The task is to find the biaxial strain in the (0001) plane at which Si3Ge3N8 (P-6) has a volume per atom of 11.37 Å³, to within 0.03 Å³. The calculations use PBEsol in VASP 6.6.1. The calculations can be set up for the following settings and no others: -3, -2, -1 and 0 %.

A first run at −2 % returns 11.02 Å³. It is known that stretching a crystal usually gives it more volume. The value so far is too low, so the next run uses −1 %, with a result of 11.19 Å³. The linear estimate from the last two runs is about +0.1 %. We use the closest setting, 0 %, and get 11.36 Å³. This meets the target of 11.37 Å³ within the tolerance, and the search stops.